Finding a crystal with the wanted gap between filled and empty levels among antimony-doped crystals that contain phosphorus

This page follows a search among 8 antimony-doped crystals that contain phosphorus for a gap between filled and empty levels of 1.27 eV, within 0.05 eV. Each candidate gets its own PBEsol calculation in VASP. We start from the change in volume per atom of each candidate, which earlier calculations provide. These values appear in the table below.

| candidate | crystal structure | defect | change in volume (%) |
|---|---|---|---|
| Al5AsP4 | I-4m2 | Sb-doped, cell of 30 atoms | 2.4 |
| In5As4P | R3m | Sb-doped, cell of 30 atoms | 1.4 |
| In3AsP2 | I-4m2 | Sb-doped, cell of 30 atoms | 1.4 |
| Al3Ga3P2N4 | Cm | Sb-doped, cell of 36 atoms | 2.1 |
| In5As2P3 | R3m | Sb-doped, cell of 30 atoms | 1.8 |
| CdSnP2 | I-42d | Sb-doped, cell of 32 atoms | 0.8 |
| Al4AsP3 | R3m | Sb-doped, cell of 32 atoms | 1.6 |
| CdP2 | Pna2_1 | Sb-doped, cell of 24 atoms | 3.1 |

For antimony-doped crystals that contain phosphorus, earlier results link a larger change in volume per atom to a larger gap between filled and empty levels in most cases, and we pick candidates accordingly.

The first candidate is Sb-doped In3AsP2, and its gap between filled and empty levels comes out as 0.16 eV. This is too low, so we move to a crystal with a larger change in volume per atom: Sb-doped Al5AsP4, with 2.4 %. It gives 1.26 eV. This crystal meets the target of 1.27 eV, so the search ends after two runs.